Using UPET with PET-OMat-S, the c-axis lattice thermal conductivity at 300 K is calculated for candidates from 11 crystals of space group I-4m2, one at a time, until one reaches 55 W/(m K) within 1 W/(m K). The candidates and their Debye temperature, as obtained in earlier calculations, are tabulated below.

```
candidate	elastic Debye temperature (K)
AlGa2As2P	364
In3SbP2	237
AlGa2Sb2P	295
AlIn2AsP2	312
Ga2InN3	514
AlGa2SbAs2	300
AlGa2SbP2	348
AlIn2P3	345
In3AsP2	269
Ga3In5Sb8	196
AlGa2In2P5	364
```

Previous results show a tendency, within crystals of space group I-4m2, for a higher Debye temperature to go with a higher c-axis lattice thermal conductivity at 300 K. This informs the order in which candidates are examined. Starting with AlGa2Sb2P gives a c-axis lattice thermal conductivity at 300 K of 13 W/(m K). Since the result is below the target, AlGa2As2P is chosen next for its higher Debye temperature of 364 K. Its result is 25 W/(m K). The value falls short of the target, so the next candidate should have a higher Debye temperature. Ga2InN3, at 514 K, gives 54 W/(m K). With this the search is complete after three runs: this is the crystal required.